Among 9 crystals that contain tellurium, a crystal with a band gap of 1.64 eV, within 0.07 eV, was sought. The band gap was calculated for one candidate at a time with r2SCAN+D3(BJ)+SOC in the unnamed plane-wave code.

Each candidate is listed below with its mean atomic mass, which was available before the search.

```
candidate      structure  mean atomic mass (u)
HgTe         zinc blende                   164
Al4TeSeS2           P3m1                    47
PdTeSe              P3m1                   104
Zn3CdTe2Se2         P3m1                    90
MgTe           rock salt                    76
Ga4TeSeS2           P3m1                    69
In4TeSeS2           P3m1                    91
PdTeSe             P-3m1                   104
MgZnTeSe              Cc                    74
```

For crystals that contain tellurium, earlier results indicate that the band gap tends to be smaller when the mean atomic mass is higher. This was used to select the next candidate. The search starts with MgZnTeSe, which gives 2.28 eV. Too high. Moving to a higher mean atomic mass, the next candidate is PdTeSe (P3m1) (104 u), which yields 0.00 eV. From a straight line through the previous two results, the target corresponds to a mean atomic mass of about 82 u. MgTe, at 76 u, is nearest among those left. Its result is 0.73 eV. The search ended without a match. From the results obtained and the selection rule, the target crystal is expected to have a mean atomic mass between 74 u and 76 u, but none of the untried candidates falls in this interval. The closest value was obtained for MgZnTeSe, at 2.28 eV.